## The ionisation energy of films with (100) faces and a search for a set value

Which of 10 films with (100) faces has an ionisation energy of 3.654 eV, within 0.200 eV? We calculate the ionisation energy for one candidate at a time, using PBE in Quantum ESPRESSO. Earlier calculations give the mean nearest-neighbour distance for each candidate. They are listed in the table below.

| candidate | crystal structure | film | mean nearest-neighbour distance (Å) |
|---|---|---|---|
| Bi2SeO2(100) | I4/mmm | 3.9 Å | 2.2893 |
| LuYV2O8(100) | I-4m2 | 7.1 Å | 1.7945 |
| NbAlO4(100) | C2/m | 17.5 Å | 1.8733 |
| RbCuTe(100) | P4/nmm | 9.4 Å | 2.8576 |
| Al2PN(100) | P-4m2 | 8.9 Å | 2.0440 |
| MgZnF4(100) | Cmmm | 10.1 Å | 1.9980 |
| BaSrHf2O6(100) | I-42m | 11.7 Å | 2.1516 |
| ZrO2(100) | P4_2/nmc | 3.6 Å | 1.9945 |
| SrAgSeF(100) | P4/nmm | 8.4 Å | 2.5286 |
| LaAlO3(100) | I4/mcm | 8.1 Å | 1.9794 |

Among films with (100) faces, a larger mean nearest-neighbour distance mostly goes with a lower ionisation energy. This is known from earlier results. It guided my choice. We start with LaAlO3(100). The result is 6.073 eV. Since the result is too high, we look for a larger mean nearest-neighbour distance. SrAgSeF(100) has 2.5286 Å. Its result is 3.718 eV. It meets the target within the tolerance. The search needed two runs to find this crystal.